PET-OMat-S calculations in UPET are used to find the share of P replaced by As that gives Co2P (Pnma) a formation energy of -0.4352 eV/atom. A result within 0.0200 eV/atom counts as a match. No setting other than 0, 25, 75 and 100 % is open for a run.

The first calculation is done at 100 %. It gives -0.1302 eV/atom.

The first run sat at the edge of the available settings. It came out too high. Settings on only one side are left to try. The run with 75 % gives -0.2301 eV/atom.

A straight line through the last two runs reaches the target at about 24 %. The nearest available setting is 25 %. It gives -0.4301 eV/atom.

This lies close enough to the target of -0.4352 eV/atom. The search stops after three runs.